Runs with MACE-MPA-0 in MACE 0.3.16 are used to determine the biaxial strain in the (001) plane at which Co3Ni2Si10 (C2/m) has a density of 4.92 g/cm³, within 0.01 g/cm³. The settings open to calculation are limited to -2.4, -1.2, 0, +1.2 and +2.4 %.

A first run at 0 % yields 4.86 g/cm³.

At this stage the result is too low. It is known that stretching a crystal usually lowers its density, so the search moved to −1.2 %, which gave 4.90 g/cm³.

The last step went the right way but not far enough, so the next run is at −2.4 %. It gives 4.95 g/cm³.

No available setting reaches 4.92 g/cm³ within the tolerance. The adjacent settings −2.4 % and −1.2 % give results on either side of it. Setting −1.2 % is the closer, with 4.90 g/cm³, and a linear estimate between the two gives about −1.7 %.